This section describes a search for the pressure that brings the lattice parameter a of InAlN2 (R3m) to 3.276 Å, within a tolerance of 0.002 Å. All runs used WC in SIESTA. The setting can take only the values 0, 1.5, 3 and 6 GPa, and no other values were available for the calculations.

Starting at 0 GPa, we obtain 3.319 Å. At this point the value is too high. It is known that pressure usually shortens the lattice parameters. Following this, we chose 1.5 GPa, which gives 3.308 Å. The linear estimate based on the last two runs is about 5.9 GPa. At 6 GPa, the nearest setting available, the result is 3.276 Å. The result falls within the tolerance, which completes the search after three runs.